The 14 crystals that contain strontium are searched for a shear modulus of 171 GPa, within 2 GPa, by calculating one candidate at a time with PET-MAD-S 1.6 in UPET. For each candidate, the volume per atom from earlier calculations is as follows.

```
candidate	volume per atom (Å³)
Sr3GeSe4 (Pm-3m)	29.1
SrCaH4 (Pmc2_1)	13.3
SrAgHSe (P4/nmm)	20.0
Sr2Y2P2C (P-6m2)	27.2
SrCdF4 (R-3m)	14.5
BaSrLi2Cl6 (P4/mmm)	22.3
SrAgN (P4_2/mmc)	19.7
SrSeO3 (P2_1/m)	15.3
SrHfB2C2 (P-3m1)	10.4
SrZnNF (P4/nmm)	14.2
BaSr2CdSiGe4 (Cm)	26.0
BaSrCl4 (Pmmn)	30.7
RbSrInP2 (P-4m2)	37.4
SrCaPt10 (P6/mmm)	18.4
```

The choice is guided by earlier results for crystals that contain strontium: where the volume per atom is larger, the shear modulus is mostly lower.

Starting with SrAgHSe gives 25 GPa.

To bring the value up, SrHfB2C2 with a smaller volume per atom (10.4 Å³) is calculated next: 170 GPa.

The result is within the tolerance, and this crystal is the one sought.